Search among 14 crystals that contain copper for a mean nearest-neighbour distance of 2.6000 Å, within 0.0300 Å. Each mean nearest-neighbour distance is calculated separately, with PBEsol in ABINIT.

Known beforehand: the mean atomic mass of every candidate.

| candidate | structure | mean atomic mass (u) |
|---|---|---|
| In2CuAgSe4 | I-4 | 89.62 |
| ScInCu2O4 | P2/m | 43.86 |
| Cu2AgBr3 | I-4m2 | 79.11 |
| InCuO2 | R-3m | 52.59 |
| AlCu2Ru | Heusler | 63.79 |
| K2CuBiI6 | Fm-3m | 111.21 |
| Cu3Pt | Cu3Au type | 96.43 |
| CuInS2 | P-4m2 | 60.62 |
| CaGaCuP2 | I-4m2 | 47.06 |
| AlCuS2 | P6_3/mmc | 38.66 |
| Al2NiCu | R3m | 44.05 |
| HfInCu2 | Heusler | 105.10 |
| CuAgPt | half-Heusler | 122.17 |
| LuCuBrN | P3m1 | 83.11 |

Earlier data on crystals that contain copper help here. Those with a higher mean atomic mass tend to have a larger mean nearest-neighbour distance. So the mean atomic mass points to the next candidate. The first candidate is Cu2AgBr3. Its mean nearest-neighbour distance comes out at 2.4634 Å. Since the result is too low, the next candidate has a higher mean atomic mass. This is In2CuAgSe4, with 89.62 u. Its result: 2.4779 Å. The last result is too low. So a crystal with a higher mean atomic mass is next: Cu3Pt, with 96.43 u. It gives 2.5921 Å. This crystal matches the target 2.6000 Å. The search stops after three runs.